Using PBEsol in VASP, we look for the strain along the line at right angles to a shortest lattice vector under uniaxial stress that brings the minimum direct gap of SnO (single layer) to 2.759 eV, within 0.005 eV. Now, runs can be done at 0, +1, +2 and +4 %, but not at any other setting.

Beginning at 0 %, the result is 2.775 eV.

The first run lay at the limit of the available settings, and its value is too high. Of the settings left, +1 % is taken next. The result is 2.750 eV.

Here the search ends without a setting that works. The target of 2.759 eV lies between the results for 0 % and +1 %, which are neighbours among the available settings, but neither result is within the tolerance. The closer of the two is +1 %, with 2.750 eV, and a straight line between the two results would reach the target at about +0.6 %.